## Tuning the Drude plasma energy of Sc (hcp) through the pressure

For Sc (hcp), the Drude plasma energy is to be brought to 4.06 eV, within 0.01 eV, by varying the pressure. Calculations with PBE in Quantum ESPRESSO supply the values. Calculations are available only at 0, 1.5, 3 and 4.5 GPa.

Run one is made at 0 GPa and gives 3.77 eV. A value too low at the extreme setting leaves settings on one side only. Of these, 1.5 GPa comes next. Its result is 3.87 eV. The last two runs, joined by a straight line, meet the target near 4.3 GPa. Of the available settings, 4.5 GPa is closest. It gives 4.06 eV. With the target at 4.06 eV, the result falls within the tolerance. The search therefore stops.